The task is to find the biaxial strain in the (0001) plane at which the band gap of BN (P-6m2) reaches 4.24 eV, within 0.01 eV. This is determined by calculations with rev-vdW-DF2 in VASP. Settings other than -1, 0, +1 and +2 % cannot be run.

The first run, at 0 %, gives 4.29 eV. This is above the target. Since one run does not show which direction to take, a second run is made at -1 %. It gives 4.35 eV. A linear estimate from the last two points puts the target near +0.8 %. The run at +1 %, the closest available setting, gives 4.24 eV. This meets the target of 4.24 eV within the tolerance, and the search stops here.